# Matching the strain normal to the plane of In4Sb3P (P3m1) to a goal through the biaxial strain in the (0001) plane

Using PET-OMAD-S in UPET, we look for the biaxial strain in the (0001) plane that brings the strain normal to the plane of In4Sb3P (P3m1) to 0.95 %, with a tolerance of 0.10 %. The available settings are limited to -1.6, -0.8, +0.8 and +1.6 %.

Starting at +0.8 %, the result is -0.48 %. Our current value is too low, and a crystal that is stretched in a plane usually gets thinner across it. The search therefore moves to -0.8 %, which gives 0.48 %.

The last two runs, joined by a straight line, put the target at roughly -1.58 %. At -1.6 %, the closest setting to that, the result is 0.99 %. This lies within the tolerance around the target of 0.95 %, and the search stops after three runs.